Here I determine the strain along [11-20] under uniaxial stress at which Mg3Sb2 (P-3m1) reaches a mean nearest-neighbour distance of 2.8650 Å, within 0.0007 Å, by calculation with r2SCAN in VASP. The settings available to me are -1.5, -1, -0.5 and 0 %, and nothing in between.

A first run at 0 % yields 2.8790 Å.
−0.5 % is the next setting I try, because the value is too high and stretching a crystal usually moves its atoms apart. It yields 2.8743 Å.
The straight line through the last two runs crosses the target at about −1.49 %. I therefore calculate at −1.5 %, the nearest setting, which yields 2.8654 Å.
The result lies within the tolerance, and I end the search.

Here is the full list of runs, kept in the order I ran them.

| strain (%) | mean nearest-neighbour distance (Å) |
|---|---|
| 0 | 2.8790 |
| −0.5 | 2.8743 |
| −1.5 | 2.8654 |